Adjusting strain along [001] under uniaxial stress to reach a target volume per atom for Hg5TeSe4 (I-4m2)

The aim here is to find the strain along [001] under uniaxial stress for which Hg5TeSe4 (I-4m2) has a volume per atom of 29.27 Å³, to within 0.01 Å³. Calculations were carried out with CP2K at the LDA level. Runs are available at -2, -1, 0, +1 and +2 % and at no other settings.

A calculation at −1 % gives a value of 29.22 Å³. The value obtained so far is too low. Since stretching a crystal usually gives it more volume, the next run was made at 0 %, which gives 29.27 Å³. This lies within the tolerance, and the search ends here.